Among 10 films with (001) faces, one with a surface energy of 1.482 J/m², within 0.050 J/m², was searched for by calculating candidates one by one with rigid-ion Morse in LAMMPS 22 Jul 2025.

For each candidate, the table below lists the mean nearest-neighbour distance from earlier calculations.

| candidate | crystal structure | film | mean nearest-neighbour distance (Å) |
|---|---|---|---|
| Ba2ZnO3(001) | C2/c | 6.2 Å | 2.1782 |
| MgGeO3(001) | C2/m | 17.8 Å | 1.8343 |
| SnO2(001) | rutile | 6.4 Å | 1.9452 |
| CaTiO3(001) | Pnma | 8.0 Å | 1.9785 |
| CaO(001) | rock salt | 9.7 Å | 2.3874 |
| Ba2SnO4(001) | I4/mmm | 20.2 Å | 2.2598 |
| Mg3Zn2O5(001) | Immm | 15.1 Å | 2.0649 |
| Li2O(001) | Pnma | 8.7 Å | 1.9505 |
| Si3GeO8(001) | Immm | 9.1 Å | 1.7437 |
| Sr2TiO4(001) | I4/mmm | 6.3 Å | 2.1827 |

Earlier results for films with (001) faces show that those with a larger mean nearest-neighbour distance mostly have a lower surface energy, and this trend guided the choice of candidates. With SnO2(001) as the first candidate, the surface energy is 2.417 J/m². With the value above the target, we turned to Ba2SnO4(001), whose mean nearest-neighbour distance is larger at 2.2598 Å, giving 0.619 J/m². From the last two results, a straight line meets the target at a mean nearest-neighbour distance of roughly 2.1088 Å. Among those left, Mg3Zn2O5(001) is nearest with 2.0649 Å, and its result is 1.961 J/m². Following the linear estimate of about 2.1345 Å for the mean nearest-neighbour distance, the next candidate was Ba2ZnO3(001) (2.1782 Å), which yields 0.922 J/m². With the results in hand and the search rule applied, the wanted crystal is expected to have a mean nearest-neighbour distance between 2.0649 Å and 2.1782 Å. Among the candidates not yet tried, none lies in that range, and the search therefore ends here. The closest value was found for Mg3Zn2O5(001), namely 1.961 J/m².